Calculations with PBEsol in VASP seek the biaxial strain in the (001) plane at which the minimum direct gap of Cd5HgS6 (Cm) equals 0.67 eV, within 0.01 eV. The possible settings are 0, +0.5, +1 and +1.5 %. Values between them were not calculated.

A first calculation at +1 % yields 0.61 eV.

The value is too low. With only one run, the direction is unclear. A run at +0.5 % gives 0.65 eV.

The last run came closer without reaching the target. The search continues to 0 %. This yields 0.67 eV.

This is close enough to the target. The search took three runs in all.